# Si2Ge (Imma): tuning the lattice parameter a through the pressure

The question is this. At which pressure does the lattice parameter a of Si2Ge (Imma) reach 3.849 Å, within 0.003 Å? Calculations with Tersoff in LAMMPS will answer it. Calculations are available only at the following settings: 0, 1.5, 3, 4.5 and 6 GPa.

The first run, at 0 GPa, gives 3.897 Å.

So far the result is too high. It is known that pressure usually shortens the lattice parameters. The search therefore moves to 3 GPa. The value there is 3.857 Å.

The value approached the target without reaching it. We therefore go on to 4.5 GPa, which yields 3.840 Å.

Neither 3 GPa nor 4.5 GPa gives a result within the tolerance, although the target of 3.849 Å lies between them. No other setting lies in between. The closest result is 3.857 Å, from 3 GPa. A straight line between the two points meets the target near 3.7 GPa.